This search finds the biaxial strain in the (10-10) plane that gives HfNb3N4 (P-6m2) a density of 10.33 g/cm³, within 0.02 g/cm³. Each run is a PBEsol calculation in VASP 6.6.1. Calculations are available only at -2.25, -1.5, -0.75 and 0 %.

The first run, at -1.5 %, gives 10.24 g/cm³. The value so far is too low. Since stretching a crystal usually lowers its density, the next run uses -2.25 %, which gives 10.34 g/cm³. This is within the tolerance, so the search ends.